Among 13 crystals of three elements, one with a density of 4.29 g/cm³, within 0.20 g/cm³, is sought. Candidates are calculated one at a time with rev-vdW-DF2 in VASP. The mean atomic mass of each candidate is already known:

```
candidate,mean atomic mass (u)
ZrHf2S6 (P-31m),71.2
Si3SnC2 (P3m1),37.8
Nb2TeS3 (P3m1),68.3
Sc2AlGa (P4/mmm),46.7
NiCuO4 (Amm2),31.0
BiSbS3 (Cm),85.4
Na5In3O4 (Cm),43.6
CoSBr (Pmmn),57.0
V2Te3Se (P3m1),93.9
GeSb2Se4 (I-4m2),90.3
CoPbH3 (Cmcm),53.8
RuBiCl (P3m1),115.2
CdGeAs2 (I-42d),83.7
```

The choice rests on earlier results for crystals of three elements, in which a higher mean atomic mass mostly comes with a higher density. Nb2TeS3 comes first. Its density is 5.41 g/cm³. That lies above the target. Choosing a lower mean atomic mass leads to Sc2AlGa, at 46.7 u, which gives 4.13 g/cm³. Its result matches the target of 4.29 g/cm³ within the tolerance, and the search stops after two runs.